The biaxial strain in the (110) plane required for a chosen density in Si (diamond)

The task is to find the biaxial strain in the (110) plane that puts the density of Si (diamond) at 2.26 g/cm³, with a tolerance of 0.01 g/cm³. We calculate with SCC-DFTB, using DFTB+. The available settings are -1, 0, +1 and +2 %. There are no runs at any other setting.

We start at 0 %. That gives 2.29 g/cm³. Current value: too high. The physics says that stretching a crystal usually lowers its density, so the next setting is +1 %, and it yields 2.26 g/cm³. That is close enough to 2.26 g/cm³, within the tolerance, so the search ends after two runs.